Goal: one of 11 crystals of space group C2/c that contain oxygen with a band gap of 4.1 eV, within 0.1 eV. Candidates are calculated singly with HSE06@PBE in GPAW 26.7.0. I took the structures from an earlier relaxation with PBEsol. I start from the known mean atomic mass of the candidates, listed here.

| candidate | mean atomic mass (u) |
|---|---|
| Au2GeO2 | 99.7 |
| AlAuO3 | 54.4 |
| LaNbO4 | 49.3 |
| CaZnSi2O6 | 25.8 |
| BiSbO4 | 65.8 |
| NaGaSi2O6 | 24.5 |
| In2O3 | 55.5 |
| Ta2O5 | 63.1 |
| KSbO2 | 48.2 |
| CdSe2O5 | 43.8 |
| NaAlSi2O6 | 20.2 |

For crystals of space group C2/c that contain oxygen, earlier results link a higher mean atomic mass to a lower value of band gap in most cases. I pick candidates with this in mind.

1. First I calculate Ta2O5 and get 5.0 eV.
2. Above the target. A crystal with a higher mean atomic mass comes next, BiSbO4 with 65.8 u, giving 4.1 eV.

This is the crystal I was looking for, so the search ends here.